Biaxial strain in its plane and the film height of GeSe (single layer)

The task is to find the biaxial strain in its plane that brings the film height of GeSe (single layer) to 2.575 Å. A deviation of up to 0.005 Å is accepted. We use PBE in GPAW. We can compute results at -2, -1, 0, +1 and +2 %, and at no other setting.

At 0 %, the first run yields 2.623 Å.
The value is too high. A single run gives no direction, so we try +2 %. The result is 2.572 Å.
This meets the target of 2.575 Å within the tolerance. The search ends after two runs.